The aim is to find the pressure at which the change in volume per atom of ZnIn2O4 (Pnma) reaches -4.522 %, within 0.200 %. This is determined with SevenNet-0 calculations in SevenNet 0.13.0. Runs are available at 1.5, 3, 4.5 and 6 GPa and at no intermediate or further settings.

Starting at 3 GPa, the calculated value is -3.247 %. The value is above the target, and the direction of change is not yet known, so a second run is done at 6 GPa, giving -5.804 %. A linear estimate from the last two results gives about 4.5 GPa. The closest setting that can be used is 4.5 GPa, and it gives -4.577 %. This is sufficiently close to the target of -4.522 %, so the search ends after three runs.

The following table gives every run described above, in the order performed.

```
pressure (GPa)  change in volume (%)
3                             -3.247
6                             -5.804
4.5                           -4.577
```